Our goal is a mean nearest-neighbour distance of 2.41 Å, within 0.03 Å, among 9 crystals of space group Pm that contain tin. We compute the mean nearest-neighbour distance of one candidate after another with PBE in VASP 6.6.1. For each candidate, the table gives the known mean atomic mass.

| candidate | mean atomic mass (u) |
|---|---|
| SiGe3Sn4 | 90 |
| Si4GeSnAs8 | 65 |
| GeSn2Pb4C | 144 |
| Si5GeSn2 | 56 |
| CuAg5Sn2 | 105 |
| SiGeSn4N8 | 49 |
| SiSnC | 53 |
| Si3Ge2SnC2 | 47 |
| Ge3Sn3N8 | 49 |

For crystals of space group Pm that contain tin, earlier results link a higher mean atomic mass to a larger mean nearest-neighbour distance in most cases. We let this steer the search. Our first choice, Si3Ge2SnC2, yields 2.08 Å. The result falls short, so we pick Si4GeSnAs8, whose mean atomic mass is higher at 65 u. We obtain 2.43 Å. The result lies within the tolerance of the target, which makes this the crystal we seek.